# Finding the pressure at which SrCdF4 (R-3m) reaches a target minimum direct gap

We look for the pressure that brings the minimum direct gap of SrCdF4 (R-3m) to 5.65 eV (tolerance 0.02 eV), using r2SCAN+D3(BJ) in GPAW. A prior relaxation with PBEsol supplies the structures used here. Runs are possible only at 0, 4, 8 and 12 GPa.

A run at 0 GPa opens the search with 5.29 eV. The first run uses the setting at one end of the range and gives a value that is too low. Only settings on one side remain, so 8 GPa comes next. It gives 5.55 eV. A straight line through the last two results puts the target at roughly 11.1 GPa. At 12 GPa, the nearest setting available, the value is 5.64 eV. That is within the tolerance. The search ends after three runs.